Among 9 crystals with the cubic perovskite structure, one with a lattice parameter a of 5.7599 Å, within 0.0800 Å, was to be found. Candidates were calculated one at a time with PBEsol+D3 in GPAW. The mean atomic mass is already known for every candidate and is listed below:

| candidate | mean atomic mass (u) |
|---|---|
| SrFeO3 | 38 |
| BaTaO3 | 73 |
| CsSnI3 | 126 |
| PbZrO3 | 69 |
| HfPbO3 | 87 |
| KAlO3 | 23 |
| BaPbO3 | 79 |
| SrNbO3 | 46 |
| CsPbBr3 | 116 |

Earlier results for crystals with the cubic perovskite structure show that those with a higher mean atomic mass mostly have a larger lattice parameter a, and this was used to guide the choice of candidates.

The first candidate taken was HfPbO3, and its lattice parameter a came out as 4.1116 Å. To bring the result up, CsSnI3 was taken next, as its mean atomic mass of 126 u is higher. It gave 6.0731 Å. A straight line through the last two results puts the target at a mean atomic mass of about 120 u. Of the candidates left, CsPbBr3 comes nearest (116 u), and it gave 5.8035 Å. This lies within the tolerance, and the search was stopped after three runs, with this crystal as the result.